**Finding the share of Zn replaced by Hg that gives ZnS (wurtzite) a chosen volume per atom**

The volume per atom of ZnS (wurtzite) should come to 25.20 Å³, within 0.30 Å³. The question is which share of Zn replaced by Hg achieves this. Runs with MACE-MPA-0 in MACE 0.3.16 are used to find out. Settings are fixed in advance. They are 0, 25, 50, 75 and 100 %, and runs are possible at these only.

First run: at 50 %, the value is 23.33 Å³. That is too low. The direction is not yet known. A second run goes at 25 %. It gives 21.78 Å³.

A linear estimate from the last two runs points to about 80 %. The closest setting that can be used is 75 %. The result there is 25.11 Å³. The target is met. The search ends here, after three runs.